In this example we had 13 carbon-doped crystals that contain nitrogen and wanted to find one with a maximum gap near the Fermi level of 0.61 eV, within 0.06 eV. We calculated the maximum gap near the Fermi level with PBE in Quantum ESPRESSO, one candidate at a time.

The distance to the site's neighbours of each candidate was already known from earlier calculations. We listed these values in the table below.

| candidate | crystal structure | defect | mean distance to neighbours (Å) |
|---|---|---|---|
| SiGeN2O | Cm | C-doped, cell of 30 atoms | 1.874 |
| Ca2NCl | P-3m1 | C-doped, cell of 36 atoms | 2.517 |
| ScAl2InN4 | Pm | C-doped, cell of 32 atoms | 2.103 |
| GaN | Cmc2_1 | C-doped, +1.5% biaxial strain in the (11-20) plane, cell of 32 atoms | 1.981 |
| Ga3AlN4 | P3m1 | C-doped, cell of 32 atoms | 1.976 |
| Ca3BN3 | P4/mmm | C-doped, cell of 28 atoms | 1.428 |
| BN | wurtzite | C-doped, cell of 36 atoms | 1.585 |
| Sc2InN3 | P-3m1 | C-doped, cell of 24 atoms | 2.298 |
| Y2ScInN4 | Pmmm | C-doped, cell of 32 atoms | 2.397 |
| Zr3Sn3N8 | R-3m | C-doped, cell of 28 atoms | 2.235 |
| AlBN2 | – | C-doped, sheet, cell of 32 atoms | 1.643 |
| Si5Ge7N16 | P1 | C-doped, cell of 28 atoms | 1.878 |
| Si2GeN4 | I-42d | C-doped, cell of 28 atoms | 1.862 |

We used a trend seen in earlier results for carbon-doped crystals that contain nitrogen: those with a larger distance to the site's neighbours mostly had a smaller maximum gap near the Fermi level. This guided which candidate we picked.

1. The first candidate was C-doped ScAl2InN4, and its maximum gap near the Fermi level came out as 1.65 eV.
2. The last value was too high, so we looked for a larger distance to the site's neighbours. With 2.397 Å, C-doped Y2ScInN4 fit, and it gave 0.48 eV.
3. A straight line through the last two results gave about 2.364 Å for the distance to the site's neighbours we needed. The closest candidate still available was C-doped Sc2InN3, at 2.298 Å, and it gave 0.85 eV.

This search did not find a crystal, and it is worth seeing why it stopped. The results so far, read through the search rule, placed the wanted distance to the site's neighbours between 2.298 Å and 2.397 Å, and no untried candidate lay in that range. The closest one was C-doped Y2ScInN4, with 0.48 eV. In total the search took three runs.